For Ta (bcc), I want the biaxial strain in the (110) plane that puts the volume per atom at 18.63 Å³, within 0.03 Å³. The runs use r2SCAN in GPAW. I could only run the calculations at 0, +1.5, +3 and +4.5 %.

Starting at 0 %, I get 18.13 Å³.

The value so far is too low. Since stretching a crystal usually gives it more volume, I moved to +3 %, which gave 18.61 Å³.

With this, the search is done. The result is within the tolerance, and it took two runs.